**Crystals of space group P-6m2: selection by volume per atom**

Among 13 crystals of space group P-6m2, a crystal is sought whose volume per atom equals 18.70 Å³, within 0.60 Å³. Each candidate is calculated in turn with PBE in VASP. Known values of the mean atomic mass for all candidates appear in the table below.

| candidate | mean atomic mass (u) |
|---|---|
| HfGa2As2 | 93.56 |
| La2O | 97.94 |
| B2P3 | 22.91 |
| Ho3N | 127.20 |
| AlP5 | 30.31 |
| In2SbN | 91.35 |
| In3As | 104.85 |
| BeBi2C2 | 90.20 |
| Na2HF | 16.50 |
| Ca2PbB | 74.54 |
| ZrTiN | 51.03 |
| ScSn3Se | 96.01 |
| CaGe4N | 57.43 |

Guided by earlier results for crystals of space group P-6m2, in which a higher mean atomic mass mostly came with a larger volume per atom, the search picks its candidates accordingly.

The search starts with ZrTiN, whose volume per atom is found to be 14.51 Å³.

Since the result falls short of the target, the next candidate is Ca2PbB, with a higher mean atomic mass of 74.54 u. Its result is 28.63 Å³.

A straight line through the last two results places the target at a mean atomic mass of about 58.01 u. Of the remaining candidates, CaGe4N comes closest (57.43 u), and it gives 19.15 Å³.

The result matches the target of 18.70 Å³ within the tolerance, so this is the crystal that was looked for.